### Search for the biaxial strain in the (100) plane at which SiGeN2O (P2_1) reaches a target band gap

The target is a band gap of 5.68 eV for SiGeN2O (P2_1), with an accepted deviation of 0.02 eV. The required biaxial strain in the (100) plane is found from a series of G0W0@PBEsol calculations in VASP. Prior to these calculations, all structures were relaxed with PBE. Runs are restricted to the settings -0.75, 0, +0.75 and +1.5 %.

The search is started at −0.75 %, where 5.79 eV is found.

The first run was made at the extreme setting of the range, and the value obtained there was too high. Only settings on one side remain, so 0 % is run next. It gives 5.71 eV.

The direction of the last step was correct, but its size was too small. A further step to +1.5 % gives 5.50 eV.

The target is enclosed by the runs at 0 % and +1.5 %. A setting between them, +0.75 %, is therefore chosen, and 5.63 eV is obtained.

The search is closed without a setting that meets the tolerance. For 0 % and +0.75 %, neighbouring settings, the results enclose the target of 5.68 eV, but both miss it by more than allowed. 0 % gives the closer result, 5.71 eV. From a linear fit through the two results, about +0.28 % is estimated for the target.